Calculations with WC in SIESTA 5.4.2 are used to find the share of Ge replaced by Si at which the maximum atomic spin moment of LiFe3Co3Ge4 (R3m) matches 1.85 μB, with a tolerance of 0.01 μB. The calculations were performed on crystal structures that had first been relaxed with PBE. Runs were possible at 0, 25, 50, 75 and 100 % only, and the discussion below is confined to these settings.

The first calculation, at 25 %, gives 1.95 μB. The result is too high. Since one run alone does not indicate the direction in which to proceed, a further calculation follows at 0 %, which yields 2.01 μB.

Linear estimation from the two latest runs suggests a setting of about 67 %. The nearest available choice, 75 %, is calculated next and yields 1.84 μB. This is sufficiently close to the target value of 1.85 μB, and the search ends here.